**Identifying a crystal with a specified formation energy among crystals that contain gallium**

The formation energy of 11 crystals that contain gallium is calculated one candidate after another with LDA in Quantum ESPRESSO, until one is within 0.050 eV/atom of −2.111 eV/atom.

Earlier calculations provide the mean nearest-neighbour distance for all candidates, as listed below.

| candidate | mean nearest-neighbour distance (Å) |
|---|---|
| Ga5PbP4 (R3m) | 2.365 |
| Al2GaCu3O6 (C2/m) | 1.851 |
| Ga2Fe4Co (R-3m) | 2.377 |
| Al2GaSb3 (P3m1) | 2.631 |
| Y6GaPbB2 (P4/mmm) | 2.642 |
| Sc2AlGa3N6 (C2/m) | 2.074 |
| RbGaCuAs2 (P-4m2) | 2.630 |
| GaAl3N4 (P-43m) | 1.883 |
| Y6GaPbBC (P4mm) | 2.594 |
| MgGa5P4 (R3m) | 2.349 |
| Al2GaSbN2 (P3m1) | 2.037 |

Among crystals that contain gallium, a larger mean nearest-neighbour distance has mostly gone together with a higher formation energy in earlier results, and the choice was made accordingly.

The first candidate is Al2GaSbN2, with a formation energy of −0.627 eV/atom.

The value exceeds the target. Next is Al2GaCu3O6, whose mean nearest-neighbour distance is smaller, at 1.851 Å. The result is −2.106 eV/atom.

The result matches the target of −2.111 eV/atom, so this is the crystal sought. The search took two runs.